Target: a volume per atom of 12.97 Å³ for BaSrRu2O6 (Imm2), within 0.01 Å³. The biaxial strain in the (001) plane is varied in SevenNet-0 runs with SevenNet 0.13.0. The only available settings are -0.5, 0, +0.5 and +1 %.

Starting at +0.5 % gives 13.12 Å³. Stretching a crystal usually gives it more volume. With the current value too high, the next setting is 0 %, which yields 13.05 Å³. The linear estimate from the last two runs is about -0.57 %, so the next run is at -0.5 %, the nearest setting: 12.98 Å³. This meets the target of 12.97 Å³ within tolerance, and no further runs are needed.

Below are all runs from this page, in the order they were made.

| strain (%) | volume per atom (Å³) |
|---|---|
| 0.5 | 13.12 |
| 0 | 13.05 |
| -0.5 | 12.98 |